For AlGa2As3 (P3m1), we search for the biaxial strain in the (0001) plane that gives a minimum direct gap of 1.8 eV, with a tolerance of 0.1 eV. The calculations use PBE0 in PySCF. We did not relax the structures with the same method. They had already been relaxed with PBEsol. Runs can only be done at the following settings: -1.5, 0, +1.5 and +3 %.

We start at +3 % and get 1.5 eV. The first run, at the outermost setting, gave a value that is too low. With that, the search can only move in one direction. Next comes 0 %, with a result of 2.1 eV.

A linear estimate from the last two runs points to about +1.5 %. We take +1.5 %, the closest available setting, and get 1.8 eV. The result lies within the tolerance, which completes the search.

The following table gives each run mentioned so far, in the order in which it was made.

\begin{tabular}{lr}
\hline
strain (\%) & minimum direct gap (eV) \\
\hline
3 & 1.5 \\
0 & 2.1 \\
1.5 & 1.8 \\
\hline
\end{tabular}